## Strain along [010] under uniaxial stress as a control on the band gap of InCl (Cmcm)

At which strain along [010] under uniaxial stress would the band gap of InCl (Cmcm) come to 0.712 eV, within 0.005 eV? We answered this with PBEsol runs in GPAW 26.7.0. The search was limited to the settings for which runs were possible, namely -2.4, -1.2, 0, +1.2 and +2.4 %.

The search began at +2.4 %, with a result of 0.791 eV. Because the first run, at an extreme setting, already gave a value that was too high, the search could only move in one direction. 0 % came next and gave 0.736 eV. A straight line through the last two runs reached the target at about -1.0 %. The nearest available setting was -1.2 %, which gave 0.712 eV. This met the target of 0.712 eV within the tolerance after three runs in total.

All runs are collected in the following table in the order they were carried out.

| strain (%) | band gap (eV) |
|---|---|
| 2.4 | 0.791 |
| 0 | 0.736 |
| -1.2 | 0.712 |